For FeBiI (Pmn2_1), the surface energy is to be brought to 0.439 J/m², within 0.008 J/m², by varying the thickness of a film with (100) faces. Calculations with PET-OMat-S in UPET supply the values. Only the settings 3.7, 5.6, 7.5 and 9.3 Å can be computed.

Run one is made at 9.3 Å and gives 0.471 J/m². A value too high at the extreme setting leaves settings on one side only. Of these, 5.6 Å comes next. Its result is 0.433 J/m². With the target at 0.439 J/m², the result falls within the tolerance. The search therefore stops.